We search for the pressure that brings the lattice parameter c of Zr3Hf2O10 (R-3m) to 43.517 Å ± 0.030 Å. All runs use SevenNet-0+D3(BJ) in SevenNet 0.13.0. Runs are possible only at 0, 2.5, 5, 7.5 and 10 GPa.

We start at 0 GPa. The result is 44.104 Å. So far the value is too high. We know that pressure usually shortens the lattice parameters. The search therefore moves to 5 GPa and obtains 43.799 Å. A linear estimate from the last two runs puts the target near 9.6 GPa. We run at 10 GPa, the closest setting, and get 43.520 Å. The target is met within the tolerance, and the search is complete.